# Locating a crystal of specified effective electron mass among crystals that contain silver

The task is to find, among 12 crystals that contain silver, one with an effective electron mass of 0.283 mₑ to within 0.040 mₑ. Candidates are calculated one by one with PBEsol in Quantum ESPRESSO 7.5.

For each candidate, the band gap has already been calculated. The values are as follows.

| candidate | band gap (eV) |
|---|---|
| NaAgBr2 (P4/mmm) | 0.80 |
| Ag2PbP2O7 (P-1) | 2.07 |
| Ag2ICl (P3m1) | 0.81 |
| ScAgO2 (P6_3/mmc) | 2.21 |
| AlAgSeS (I2_12_12_1) | 1.46 |
| KAg3Cl4 (Pm-3m) | 0.93 |
| Cs2AgBiBr6 (Fm-3m) | 1.10 |
| LiTa2AgO6 (R-3) | 1.91 |
| Cs2AgSbCl6 (Fm-3m) | 1.12 |
| MgAg2SiSe4 (I-4) | 1.02 |
| Li3AgH8N4 (I-4) | 1.77 |
| NbAg3TeS3 (R3m) | 1.40 |

Among crystals that contain silver, a larger band gap has mostly gone with a larger effective electron mass in earlier results, and the choice is guided by this.

Starting with Ag2ICl, one obtains 0.204 mₑ.

The value lies below the target, so KAg3Cl4, whose band gap of 0.93 eV is larger, is calculated next, giving 0.275 mₑ.

This crystal meets the target within the tolerance and is the one sought, found after two runs.